Picking one of the crystals that contain tin by its effective electron mass

The goal is an effective electron mass of 0.149 mₑ, within 0.020 mₑ, among 12 crystals that contain tin. The candidates are calculated one by one with WC in SIESTA. For each candidate, the minimum direct gap is known from earlier work, and the table below summarises it.

| candidate | minimum direct gap (eV) |
|---|---|
| MgSnN2 (R-3m) | 1.751 |
| SnC (zinc blende) | 0.852 |
| Sr2ZrSnO6 (Fm-3m) | 3.942 |
| SnPbSeS (R3m) | 1.231 |
| Zr3Sn3N8 (R-3m) | 1.665 |
| Na2SnCl6 (Fm-3m) | 1.786 |
| ZnCdSn2O6 (R3) | 1.093 |
| BaZr2SnO6 (Amm2) | 3.362 |
| CaSnO3 (cubic perovskite) | 2.091 |
| SnC (P6_3mc) | 0.916 |
| Cs2GeSnBr6 (P4/m) | 0.360 |
| Si3SnO8 (C2/m) | 2.892 |

To pick candidates, we rely on what earlier results for crystals that contain tin show: those with a larger minimum direct gap mostly also have a larger effective electron mass.

For SnC (zinc blende), the first candidate, the calculation yields 0.076 mₑ. Because the result is too low, we choose ZnCdSn2O6 next, whose minimum direct gap of 1.093 eV is larger. Its value is 0.159 mₑ. This crystal meets the tolerance, and the search closes after two runs.